# Selection of crystals of space group Pm by minimum direct gap

The aim was to find which of 8 crystals of space group Pm had a minimum direct gap of 4.417 eV, within 0.100 eV. The minimum direct gap was calculated for one candidate at a time with PBE0@PBE in GPAW 26.7.0. Before these calculations, all structures were relaxed with PBE+D3(BJ).

The table below gives the known mean atomic mass of each candidate.

```
candidate   mean atomic mass (u)
GaIn3Se4                   91.26
W4SeS7                     86.56
GeSnSe2S2                  68.90
NbAlBr2N2                  51.28
HfSeS                      96.51
In4TeSe2S                  97.11
Li2H2SeO                   18.48
GeSn3Se3S5                 68.83
```

Among crystals of space group Pm, a higher mean atomic mass mostly went with a smaller minimum direct gap in earlier results, and the search made use of this.

The first candidate was GeSnSe2S2, with a minimum direct gap of 1.650 eV. Being too low, this pointed to a crystal with a lower mean atomic mass. The choice was Li2H2SeO, with 18.48 u, and it gave 4.430 eV. This crystal satisfied the target within the tolerance, and no further candidates were checked.